This search looks among 13 crystals that contain sulfur for one with a density of 5.57 g/cm³, within 0.20 g/cm³. Candidates are calculated one by one with PBEsol in the unnamed plane-wave code. The mean atomic mass is known for all candidates. It is listed below.

| candidate | structure | mean atomic mass (u) |
|---|---|---|
| Cd2SeS | Pmn2_1 | 84.0 |
| Sn3Se2S | Immm | 91.0 |
| Li4SO | P-43m | 12.6 |
| PtTeS | F-43m | 118.2 |
| AgHgAsS3 | Cc | 79.9 |
| Hg6TeSeS4 | P3m1 | 128.2 |
| InSbS2 | P-6m2 | 75.2 |
| In2S3 | Cc | 65.2 |
| GeSb2S4 | I-4m2 | 63.5 |
| Zn6Te4SeS | P-4m2 | 84.5 |
| Sr6CSN2 | P4/mmm | 59.8 |
| BaSrZn2S2O2 | Amm2 | 56.5 |
| Mg2InCuS4 | I-42m | 44.4 |

We choose candidates using a trend in earlier results for crystals that contain sulfur. In these, the density is mostly higher when the mean atomic mass is higher.

For In2S3, the first candidate, the calculated density is 4.25 g/cm³. Too low. A crystal with a higher mean atomic mass is next. Zn6Te4SeS has 84.5 u and gives 5.52 g/cm³. The value fits the target within the tolerance. The search ends after two runs.